## Selecting from crystals of space group Pc by minimum direct gap

We searched 12 crystals of space group Pc for one with a minimum direct gap of 2.406 eV, within 0.100 eV. Each candidate was calculated in turn with HSE06@PBE in GPAW. The crystal structures had been relaxed beforehand with PBE.

The mean atomic mass of each candidate is known and given in the table.

```
candidate	mean atomic mass (u)
WSnO5	54.65
TaAlO4	45.32
ZrHfSe4	97.60
ZrHfS4	66.33
HfCd2SiN4	60.93
TaBiP4O10	42.11
Cd2SiSnN4	53.46
ZrSnO4	45.66
Cd2SiGeN4	47.70
Mg2SiGeN4	25.67
Zn2SiSnN4	41.70
WPbO5	67.29
```

For crystals of space group Pc, earlier results show that the minimum direct gap is mostly smaller where the mean atomic mass is higher. The search made use of this. We began with HfCd2SiN4, which gives 2.715 eV. The value is too high. The next candidate, WPbO5, has a higher mean atomic mass of 67.29 u and gives 2.052 eV. The linear estimate for the mean atomic mass is 63.89 u. Among those left, ZrHfS4 is closest, at 66.33 u. Its value is 2.374 eV. This is the crystal that was sought.